# Finding the biaxial strain in the (001) plane that gives Al3InBi3As (Cm) a chosen mean nearest-neighbour distance

At which biaxial strain in the (001) plane does the mean nearest-neighbour distance of Al3InBi3As (Cm) reach 2.6540 Å, within 0.0020 Å? Calculations with MACE-MPA-0 in MACE answer this. Calculations are available only at the following settings: -2.4, -1.2, 0, +1.2 and +2.4 %.

We start at 0 % and obtain 2.6626 Å. The value so far is too high. Since stretching a crystal usually moves its atoms apart, the next setting should lie on the side this indicates, so we try −2.4 %. It gives 2.6456 Å.

A linear estimate from the last two runs puts the target at about −1.2 %. The nearest setting we can use is −1.2 %, and it gives 2.6537 Å. The result lies within the tolerance, so no further runs are needed.